## Volume per atom across crystals that contain gallium: searching for a target value

We have 9 crystals that contain gallium and want the one whose volume per atom is 21.3 Å³, give or take 0.3 Å³. Each candidate is calculated separately with PBE in VASP.

The mean atomic mass is already known for every candidate, as listed below.

```
candidate	structure	mean atomic mass (u)
GaTl5	P6/mmm	182
Ga3BAs4	I-42m	65
Ga4PN3	Pm	44
NbAl4Ga2	P6/mmm	49
GaO5	P-43m	25
GaBAs4	F-43m	63
GaInCd2O4	P4/mmm	59
Ga2SnO3	P6/mmm	51
AlGa2P3	P2_1	43
```

A rule of thumb from earlier work on crystals that contain gallium: where the mean atomic mass is higher, the volume per atom is mostly larger. This guides the choice here. Starting with GaO5, the result is 11.5 Å³. The result is below the target, so I moved to a crystal with a higher mean atomic mass, namely GaBAs4 (63 u). That gives 20.1 Å³. A straight line through the last two results puts the target at a mean atomic mass of about 68 u. Of the remaining candidates, Ga3BAs4 comes nearest (65 u), and it gives 20.9 Å³. That is too low, so the next candidate should have a higher mean atomic mass: GaTl5, with 182 u. It gives 51.8 Å³. Result after four runs: no crystal found. What we computed and the rule behind the search both point to a mean atomic mass between 65 u and 182 u for the crystal we are after. Every untried candidate falls outside that range. The closest was Ga3BAs4, at 20.9 Å³.